**Matching a required formation energy among crystals of space group R3c**

Among 10 crystals of space group R3c, one with a formation energy of −1.51 eV/atom, within 0.07 eV/atom, is sought. Calculations use r2SCAN in the unnamed code, one candidate per run. For each candidate, the volume per atom is available from earlier calculations. The values are as follows.

```
candidate,volume per atom (Å³)
GaInS3,20.203
LiTaS3,19.152
MgTiO3,10.192
HgPbF3,17.425
InBiO3,14.493
CaHgCl3,28.563
NaNbS3,21.810
CaHgI3,40.215
CaHgBr3,33.054
CaHgF3,16.511
```

For crystals of space group R3c, earlier results link a larger volume per atom to a higher formation energy in most cases. This trend guides which candidate comes next.

The first candidate is MgTiO3, with a formation energy of −3.22 eV/atom. The value is too low. CaHgCl3, whose volume per atom is larger at 28.563 Å³, gives −1.69 eV/atom. A straight line through the last two results puts the target at a volume per atom of about 30.724 Å³. Closest among those left is CaHgBr3 (33.054 Å³), which gives −1.50 eV/atom. That meets the target within the tolerance. This crystal is the one sought, and the search ends here.